Task: find the strain along [111] under uniaxial stress at which the uniaxial stress of InP (zinc blende) reaches -2.2 GPa, within 0.2 GPa. Calculations with PBEsol in ABINIT answer this. Runs are possible only at -2, -1, +1 and +2 %.

The first run, at +1 %, gives 1.1 GPa.

The value so far is too high. Since more stretching needs more tensile stress, the next setting is -2 %. It gives -2.1 GPa.

Here the search ends, since the result is within the tolerance.